This section searches 12 niobium-doped crystals that contain oxygen for one with a change in volume per atom of 1.4 %, to within 0.1 %. Candidates are calculated one at a time with PET-OMat-S in UPET.

Earlier calculations give the distance to the site's neighbours for each candidate, as shown in the following table.

| candidate | crystal structure | defect | mean distance to neighbours (Å) |
|---|---|---|---|
| LaVO4 | I4_1/amd | Nb-doped, cell of 36 atoms | 1.869 |
| TiSi3O8 | P2/m | Nb-doped, cell of 48 atoms | 1.996 |
| ScTaO4 | Pc | Nb-doped, cell of 24 atoms | 2.100 |
| ZrSiO4 | I4_1/a | Nb-doped, cell of 24 atoms | 2.200 |
| ZrHfTi2O8 | Imm2 | Nb-doped, cell of 36 atoms | 2.026 |
| NaLiTa2O6 | R3 | Nb-doped, cell of 40 atoms | 2.024 |
| TiCoO3 | R-3 | Nb-doped, cell of 40 atoms | 2.033 |
| ZrCdO3 | R3c | Nb-doped, cell of 30 atoms | 2.050 |
| TiO2 | I4/m | Nb-doped, cell of 36 atoms | 1.926 |
| ZrO2 | P4_2/nmc | Nb-doped, cell of 24 atoms | 2.001 |
| BaSnO3 | cubic perovskite | Nb-doped, cell of 40 atoms | 2.033 |
| Sr2ZrTiO6 | I4/m | Nb-doped, cell of 40 atoms | 2.032 |

Earlier results for niobium-doped crystals that contain oxygen indicate that a larger distance to the site's neighbours mostly goes together with a smaller change in volume per atom. The choice of candidates was based on this.

1. The first calculation is made for Nb-doped TiCoO3 and gives 1.0 %.
2. This is too low, so a crystal with a smaller distance to the site's neighbours is tried next: Nb-doped ZrO2, whose distance to the site's neighbours is 2.001 Å. It gives −1.3 %.
3. Against the rule of thumb, Nb-doped ZrO2 lies further from the target than the previous candidate. Evidently the distance to the site's neighbours is not all that counts, and further candidates are considered. Since the result lies below the target, the next candidate should have a smaller distance to the site's neighbours. This is Nb-doped LaVO4, with 1.869 Å, and its calculation gives 1.4 %.

This crystal is therefore the one that was sought, found after three runs.